# Matching a set density within crystals that contain tellurium

Among 10 crystals that contain tellurium, one with a density within 0.100 g/cm³ of 6.595 g/cm³ is sought. Calculations with PBEsol in the unnamed plane-wave code are run for one candidate at a time. The following table lists the known mean atomic mass of each candidate.

```
candidate      structure  mean atomic mass (u)
Zn4Te3Se              Pm                 90.41
MgTe                 R3m                 75.95
Mg4Cd4Te3SeS4       Imm2                 71.05
TiTe             WC type                 87.73
Sn4Te3S5             R3m                 84.83
Ge2BiSbTeSe4          Cm                102.16
Hg6Te3SeS2          P31m                144.12
HgTe              P3_221                164.09
BaMo3Te3          P6_3/m                115.43
MgCdTeS               Cm                 74.09
```

Guided by earlier results for crystals that contain tellurium, the search assumes that a higher mean atomic mass mostly means a higher density. First in line is HgTe, with a density of 9.134 g/cm³. The result exceeds the target. Moving to a lower mean atomic mass, the next candidate is Ge2BiSbTeSe4 (102.16 u), which gives 6.285 g/cm³. Following a straight line through the previous two results, a mean atomic mass of about 108.90 u should hit the target. The candidate nearest to that is BaMo3Te3 (115.43 u), giving 7.650 g/cm³. Search result: no match. Based on the results so far and the rule that guided the search, the wanted crystal should have a mean atomic mass between 102.16 u and 115.43 u, but none of the untried candidates falls in that range. The closest value came from Ge2BiSbTeSe4, at 6.285 g/cm³.